To find out which biaxial strain in the (0001) plane brought the band gap of Ga2SeS (P6_3mc) to 1.14 eV (within 0.02 eV), I did a series of calculations in SIESTA with BLYP+D3(BJ). The calculations could only be run at -1.5, -1, -0.5 and 0 %.

The first run, at 0 %, gave 0.82 eV.

The result from the first run, made at an end setting, was too low. Because no setting existed past that end, the search could only continue in one direction, and -1 % gave 1.04 eV.

The last two runs, joined by a straight line, pointed to about -1.45 %. The closest setting I could use was -1.5 %, and it gave 1.15 eV.

With that run inside the tolerance, the search was complete after three runs.